**Selection of a crystal by longitudinal speed of sound among crystals that contain selenium**

To identify a crystal with a longitudinal speed of sound of 4.630 km/s (tolerance 0.020 km/s) among 8 crystals that contain selenium, candidates were calculated sequentially with LDA in the unnamed plane-wave code.

Values of mean nearest-neighbour distance for each candidate, from earlier calculations, are listed below.

```
candidate,mean nearest-neighbour distance (Å)
ScAlGa2Se6 (R3),2.504
Zn6TeSe3S2 (P3m1),2.369
Li3PSeS3 (Cm),2.186
Ge2SnPbSe4 (P4/mmm),2.888
Sn2SeS3 (R-3m),2.580
ZnCd2Te2Se (Imm2),2.615
Ge3SnSe2S6 (R-3m),2.438
GeSnSeS3 (C2/m),2.457
```

In earlier results for crystals that contain selenium, mean nearest-neighbour distance and longitudinal speed of sound mostly change in opposite directions. Candidates are chosen accordingly.

The first candidate is Sn2SeS3. Its longitudinal speed of sound comes out as 4.004 km/s. The result falls short of the target. The next candidate has a smaller mean nearest-neighbour distance: Li3PSeS3 (2.186 Å), which gives 4.635 km/s. With this result the target of 4.630 km/s is met. This is the crystal sought.